Target: a minimum direct gap of 3.90 eV, give or take 0.08 eV. Candidates: 10 crystals of three elements. Method: r2SCAN+rVV10 in VASP 6.6.1, one crystal per run. The table lists the mean nearest-neighbour distance of every candidate, taken from earlier calculations.

```
candidate                  mean nearest-neighbour distance (Å)
Ge3SO6 (Cmcm)                                           1.7489
NaAsSe2 (R-3m)                                          2.7762
MnPS3 (C2/m)                                            2.1388
Ge5Sn3Se8 (P1)                                          2.5894
Zn2SeS (P-4m2)                                          2.3654
GaH2N (P3m1)                                            1.2950
Ge2CO2 (I-4m2)                                          1.8430
Al3AsP2 (P3m1)                                          2.3784
Sc3AlN4 (Cmmm)                                          2.1744
SrGeO3 (cubic perovskite)                               2.0570
```

Among crystals of three elements, a larger mean nearest-neighbour distance has mostly gone with a smaller minimum direct gap in earlier results, so the search uses that.

First candidate: NaAsSe2. Its minimum direct gap comes out at 1.52 eV.

Since that is too low, we pick a crystal with a smaller mean nearest-neighbour distance, namely Ge3SO6 at 1.7489 Å. It gives 3.19 eV.

A straight line through the last two results puts the target at a mean nearest-neighbour distance of about 1.3121 Å. Of the candidates left, GaH2N comes nearest, at 1.2950 Å, and gives 3.88 eV.

That fits, so the search stops with this crystal after three runs.